This search looks for the biaxial strain in the (001) plane that gives BiF3 (Pnma) a minimum direct gap of 4.478 eV, within 0.005 eV. All runs use PBE in GPAW. Runs can only be done at the following settings: -4.5, -3, -1.5 and 0 %.

Our first run is at 0 %, with a result of 4.579 eV. With the first run at one end of the range and its value too high, the remaining choices all lie on one side. Running -1.5 % gives 4.537 eV. The last two runs, joined by a straight line, point to about -3.6 %. So we take -3 %, the closest available setting, which gives 4.501 eV. A linear estimate from the last two runs gives about -4.0 %. The nearest setting we can use is -4.5 %, and it gives 4.481 eV. With that, the result is inside the tolerance and no further runs are needed.